# Biaxial strain in its plane as a means of setting the mean nearest-neighbour distance of TiSeS (single layer)

Calculations with PBEsol in VASP 6.6.1 are used to locate the biaxial strain in its plane at which the mean nearest-neighbour distance of TiSeS (single layer) reaches 2.454 Å to within 0.001 Å. Runs are limited to 0, +1, +2 and +3 %, and no intermediate settings are available.

We begin at 0 %, which gives 2.441 Å. So far the value is too low. It is known that stretching a crystal usually moves its atoms apart. The search therefore moves to +1 %, which gives 2.447 Å. From the last two runs, a linear estimate puts the target at roughly +2.2 %. The run at +2 %, the nearest available setting, gives 2.454 Å. The result is within the tolerance of the target value, so no further runs are needed.

A summary of these runs, in the order in which they were performed, is given in the following table.

```
strain (%)  mean nearest-neighbour distance (Å)
0                                         2.441
1                                         2.447
2                                         2.454
```